Which of 9 crystals that contain indium has a formation energy of −0.44 eV/atom, within 0.06 eV/atom, is examined here with r2SCAN in VASP, the formation energy being calculated for one candidate at a time. Values of the mean nearest-neighbour distance are available from earlier calculations for all candidates and are collected in the table below.

| candidate | mean nearest-neighbour distance (Å) |
|---|---|
| InAlN2 (R3m) | 1.949 |
| Y2AlIn3N6 (Cm) | 2.182 |
| GaInAg2S4 (I-42m) | 2.383 |
| AlIn5As5P (Pmm2) | 2.561 |
| ScIn3O6 (R3) | 2.109 |
| Li3InMo2As2O14 (P-1) | 1.786 |
| Ga3In2P5 (R3m) | 2.405 |
| AlInS3 (Cc) | 2.268 |
| InCuAu2Sn (P3m1) | 2.724 |

Earlier results for crystals that contain indium show that those with a larger mean nearest-neighbour distance mostly have a higher formation energy. This trend was used to guide the choice of candidates.

The first crystal examined is InCuAu2Sn, and its formation energy is −0.07 eV/atom. This result is too high, so a crystal with a smaller mean nearest-neighbour distance is taken next: AlIn5As5P, with a mean nearest-neighbour distance of 2.561 Å. It gives −0.42 eV/atom. This crystal is therefore the one that was sought, and the search was concluded after two runs.